# Strain along [0001] under uniaxial stress and the minimum direct gap of Ca2HN (P-3m1)

The task is to find the strain along [0001] under uniaxial stress that brings the minimum direct gap of Ca2HN (P-3m1) to 1.790 eV. A deviation of up to 0.004 eV is accepted. We use PBEsol in VASP. We can compute results at -3, -2, -1 and 0 %, and at no other setting.

We start at 0 %. The result is 1.798 eV. The search started from an extreme setting. That run gave a value that was too high. All remaining settings therefore lie on one side. The next choice was −1 %, which gave 1.778 eV. Between the neighbouring settings −1 % and 0 %, the result passes the target of 1.790 eV. Neither result is within the tolerance. The closest value is 1.798 eV, from 0 %. A straight line between the two points meets the target at about −0.4 %.